### Tuning the volume per atom of Cu12Sn3Sb (Pmm2) through the biaxial strain in the (001) plane

We want the volume per atom of Cu12Sn3Sb (Pmm2) to equal 14.03 Å³, within 0.01 Å³. The setting we vary is the biaxial strain in the (001) plane. Each run is an r2SCAN calculation in VASP 6.6.1. Only the following settings can be chosen for a run: -1.5, -0.75, 0, +0.75 and +1.5 %.

We begin at 0 %. The first run gives 14.18 Å³. The current value is too high. Here the physics helps, since stretching a crystal usually gives it more volume. The next setting is therefore -0.75 %. It gives 14.11 Å³. Let us use a straight line through the last two results. It suggests about -1.61 %. The closest setting we can run is -1.5 %. The result there is 14.03 Å³. That is what we wanted. The target of 14.03 Å³ is reached within the tolerance, and the search ends after three runs.